### A screen of crystals of space group Amm2 for a chosen maximum zone-centre phonon frequency without LO shift

We search 10 crystals of space group Amm2 for one with a maximum zone-centre phonon frequency without LO shift of 746 cm⁻¹ to within 20 cm⁻¹, running PBE calculations in the unnamed plane-wave code one candidate at a time. Earlier calculations give the bulk modulus of each candidate, listed below.

| candidate | bulk modulus (GPa) |
|---|---|
| Al4SbAsP2 | 68 |
| In4SbAs2P | 47 |
| Ga4SbAs2P | 58 |
| Al4AsP3 | 79 |
| Ba2ZrTiO6 | 123 |
| Sr2HfTiO6 | 129 |
| Al4SbAs2P | 64 |
| Ta6CN5 | 300 |
| MgZr4ZnO10 | 144 |
| Ga4SbAsP2 | 62 |

Among crystals of space group Amm2, a higher bulk modulus has mostly gone with a higher maximum zone-centre phonon frequency without LO shift in earlier results, which helps us decide what to try.

First up is In4SbAs2P. Its maximum zone-centre phonon frequency without LO shift is 275 cm⁻¹. With the result below the target, the next choice is MgZr4ZnO10, which has a higher bulk modulus of 144 GPa. Its result is 690 cm⁻¹. We need to go up, so we try a higher bulk modulus: Ta6CN5 at 300 GPa, which gives 752 cm⁻¹. That matches the target of 746 cm⁻¹, so this is the crystal we were looking for, found after three runs.